## Tuning the ionisation energy of GaAs (zinc blende) by thickness of a film with (110) faces

The question is at which thickness of a film with (110) faces the ionisation energy of GaAs (zinc blende) equals 4.926 eV, to within 0.003 eV. It is answered by PBEsol calculations carried out in GPAW. Runs are available only at the following settings: 6, 10.1, 14.1 and 18.1 Å.

At 10.1 Å, the calculated value is 4.951 eV.

Result too high. To establish the direction, the next run is at 18.1 Å: 4.920 eV.

A setting between 10.1 Å and 18.1 Å is required, so the next run is at 14.1 Å. The value obtained is 4.928 eV.

This is within the tolerance, and the search ends.